A wanted maximum zone-centre phonon frequency without LO shift and where to find it among crystals that contain tin

We now ask which of 10 crystals that contain tin has a maximum zone-centre phonon frequency without LO shift of 271.7 cm⁻¹, within 10.0 cm⁻¹, calculating the maximum zone-centre phonon frequency without LO shift for one candidate at a time with PBE in GPAW. To steer the search we use the mean atomic mass, which is already known for every candidate, as shown in the table below.

| candidate | mean atomic mass (u) |
|---|---|
| SnBi (rock salt) | 163.8 |
| SnPbTeS (Pmmn) | 121.4 |
| Ge3Sn (P-6m2) | 84.1 |
| Si6GeSn (R3m) | 45.0 |
| ZnPtSn2 (P-3m1) | 124.5 |
| BeSnAs2 (R3m) | 69.4 |
| Sn2SeS (R-3m) | 87.1 |
| GeSnTe2 (R-3m) | 111.6 |
| Ge7Sn (P3m1) | 78.4 |
| Ge3Sn (Cmcm) | 84.1 |

Among crystals that contain tin, a higher mean atomic mass has mostly gone together with a lower maximum zone-centre phonon frequency without LO shift in earlier results. We use this trend to decide which candidate to try next.

For the first candidate, SnPbTeS, the maximum zone-centre phonon frequency without LO shift comes to 160.9 cm⁻¹. To raise the result, a candidate with a lower mean atomic mass is selected: Sn2SeS (87.1 u), giving 174.8 cm⁻¹. As the last result is too low, we pick BeSnAs2, whose mean atomic mass of 69.4 u is lower, and find 455.1 cm⁻¹. By a linear estimate from the last two results, the target should lie at a mean atomic mass of about 81.0 u. The candidate left that comes nearest is Ge7Sn, with 78.4 u, and its result is 270.3 cm⁻¹. The result lies close enough to the target of 271.7 cm⁻¹, and this crystal is therefore the one sought.